The objective was a change in volume per atom of −2.8 %, within 0.2 %, from one of 12 point defects in crystals that contain aluminium. Candidates were calculated one after another in the unnamed plane-wave code with PBE+D3(BJ). The table below records the distance to the site's neighbours of each candidate, as obtained in earlier calculations.

```
candidate	crystal structure	defect	mean distance to neighbours (Å)
Al8Se5S3	P3m1	Zn-doped, cell of 48 atoms	2.447
Al3Tl3TeSe5	Cm	Ge-doped, cell of 36 atoms	2.710
NaAlTe2	Amm2	As-doped, cell of 36 atoms	2.592
AlB2PN2	Cm	8.33% O	1.420
Al2SeS	P-6m2	Cl-doped, cell of 72 atoms	2.519
Al4Se3S	P3m1	Ge-doped, cell of 32 atoms	2.498
AlS	P6_3mc	I-doped, cell of 48 atoms	2.762
Al2Ga2Se3S	P3m1	25% Cl	2.668
Al2PN	R3m	6.25% O	2.231
Al2PBrCl2	P2/m	Zr-doped, cell of 24 atoms	2.553
Al8Se7S	Cm	Pb-doped, cell of 32 atoms	2.781
AlBPN	P-6m2	Ti-doped, cell of 36 atoms	1.883
```

The candidates were ordered using a trend found in earlier results for point defects in crystals that contain aluminium: those with a larger distance to the site's neighbours mostly had a larger change in volume per atom.

1. As-doped NaAlTe2 was calculated first. Its change in volume per atom came out at −1.6 %.
2. Since the value exceeded the target, Al2PN with 6.25% O was chosen for its smaller distance to the site's neighbours of 2.231 Å. The result was 0.7 %.
3. Al2PN with 6.25% O did not follow the rule of thumb: its result moved away from the target. The distance to the site's neighbours alone was therefore not decisive, and further candidates were calculated. To bring the value down, a smaller distance to the site's neighbours was needed. AlB2PN2 with 8.33% O, at 1.420 Å, was calculated and returned −2.9 %.

The requirement was met, and no further crystals were examined.